**Ta2VCN2 (Amm2): surface energy as controlled by thickness of a film with (010) faces**

The aim is to find the thickness of a film with (010) faces at which Ta2VCN2 (Amm2) has a surface energy of 3.284 J/m² (tolerance 0.002 J/m²). Calculations were run with PBE in GPAW 26.7.0. The available settings are limited to 4.5, 9, 13.6 and 18.1 Å.

The first run, at 9 Å, gives 3.279 J/m². The value is below the target. With only one point the direction is unclear, so 4.5 Å is tried next, giving 3.197 J/m². The last step went the wrong way, so the next run is at 13.6 Å, on the other side. It gives 3.283 J/m². This is within the tolerance of the target, so the search ends here.